The task is to find a crystal with a net spin moment per atom of 1.172 μB among 10 crystals of space group Cmmm that contain nickel. A result within 0.030 μB counts. We run PBEsol in Quantum ESPRESSO, one candidate at a time. Each candidate's density of states near the Fermi level is known from earlier calculations. The table lists them.

| candidate | DOS within 0.2 eV of the Fermi level (states/eV per atom) |
|---|---|
| Ni2PdPt | 1.56 |
| FeNi2Pt | 1.02 |
| Mn4Zn5Ni | 0.60 |
| Ni3Ag | 1.48 |
| Fe2Ni2N | 1.05 |
| FeNi3 | 1.03 |
| Ni3Pt | 1.58 |
| MnNi2Pt3Ru2 | 1.49 |
| Fe2Ni5Pt | 0.74 |
| Fe2CoNi2Pt3 | 0.64 |

We can use a trend seen in crystals of space group Cmmm that contain nickel. Those with a higher density of states near the Fermi level mostly have a smaller net spin moment per atom.

1. We begin with Fe2Ni2N. Its calculated net spin moment per atom is 1.021 μB.
2. Since the value is too low, a crystal with a lower density of states near the Fermi level is chosen next. This is FeNi2Pt, with 1.02 states/eV per atom, and it gives 1.129 μB.
3. With the result below the target, the search moved to Fe2Ni5Pt, whose density of states near the Fermi level is lower at 0.74 states/eV per atom, and obtained 1.197 μB.

This crystal is the one we were looking for.